Target minimum direct gap across crystals that contain fluorine

One at a time, 13 crystals that contain fluorine are calculated with PBE in GPAW until one reaches a minimum direct gap of 5.32 eV, within 0.10 eV.

From earlier calculations, the candidates have the following formation energies:

| candidate | formation energy (eV/atom) |
|---|---|
| Cs3Br2F (P-6m2) | -2.055 |
| CsKF2 (R-3m) | -2.646 |
| KF (rock salt) | -2.708 |
| BaCuOF (P4/nmm) | -1.928 |
| MgF2 (Imma) | -3.421 |
| CsRbGeF6 (F-43m) | -2.757 |
| YHF2 (P4/mmm) | -2.839 |
| BaZrO2F2 (R3m) | -3.375 |
| BaF2 (fluorite) | -3.859 |
| AlF3 (R-3c) | -3.488 |
| PbClF (P6_3/mmc) | -1.735 |
| LiZnF3 (Pnma) | -2.518 |
| Ca3PbF8 (Cmmm) | -3.502 |

In earlier results for crystals that contain fluorine, those with a higher formation energy mostly have a smaller minimum direct gap. The choice of candidate follows this trend. For KF, the first candidate, the minimum direct gap comes out as 5.98 eV. This is too high, so the next candidate has a higher formation energy: CsKF2, at -2.646 eV/atom. It gives 5.66 eV. A higher formation energy should lower the result, so LiZnF3 (-2.518 eV/atom) follows and gives 4.00 eV. After three runs, the search stops without a result. The results and the search rule place the wanted formation energy between -2.646 eV/atom and -2.518 eV/atom. None of the untried candidates lies in this interval. The nearest value came from CsKF2: 5.66 eV.